Searching crystals that contain sulfur for a target band gap

The task is to find, among 8 crystals that contain sulfur, one with a band gap of 0.7 eV, to within 0.1 eV. Each candidate is calculated separately with RPBE in VASP. Each candidate's mean atomic mass is known from the start and appears in the following table.

\begin{tabular}{lr}
\hline
candidate & mean atomic mass (u) \\
\hline
CdS (P6\_3mc) & 72.2 \\
Al2SeS (Pmn2\_1) & 41.2 \\
KYS2 (R-3m) & 48.0 \\
Pb7Se3S4 (R-3m) & 129.7 \\
YS (rock salt) & 60.5 \\
HfWS8 (P422) & 61.9 \\
NaYS2 (R-3m) & 44.0 \\
RbYS2 (R-3m) & 59.6 \\
\hline
\end{tabular}

Within crystals that contain sulfur, the band gap has mostly been smaller where the mean atomic mass is higher, according to earlier results. This rule, limited to crystals that contain sulfur, steers the choice of candidates.

1. The search starts with NaYS2, which gives 2.5 eV.
2. Because this is too high, we try CdS, which has a higher mean atomic mass (72.2 u), and obtain 1.2 eV.
3. Since the result lies above the target, we turn to a crystal with a higher mean atomic mass. This is Pb7Se3S4, at 129.7 u, and it gives 0.7 eV.

This crystal is the one that was looked for, so the search ends here.